## Which of the crystals of two elements reaches the wanted transverse speed of sound

We searched 9 crystals of two elements for one with a transverse speed of sound of 2.688 km/s, to within 0.050 km/s. Candidates were calculated one after the other with PET-OMAD-S in UPET 0.3.1.

The table below gives the mean nearest-neighbour distance for each candidate, as obtained in earlier calculations.

```
candidate   structure  mean nearest-neighbour distance (Å)
PtSn2        fluorite                               2.7926
Si7Sn5           P3m1                               2.4818
InP         NiAs type                               2.7500
WMo         CsCl type                               2.7206
NbSi             Cmcm                               2.5050
PdIr             Pmmm                               2.6847
MgAg2            Immm                               2.8467
TiPd3      Cu3Au type                               2.7344
TaMo3           Fm-3m                               2.7381
```

For crystals of two elements, earlier results indicate that the transverse speed of sound is mostly lower where the mean nearest-neighbour distance is larger. The choice of candidates follows this trend.

Starting with TaMo3, we obtain a transverse speed of sound of 2.617 km/s. Since the result is too low, we moved to a smaller mean nearest-neighbour distance and calculated WMo (2.7206 Å), obtaining 2.680 km/s. This crystal is the one we were looking for, and the search ends here.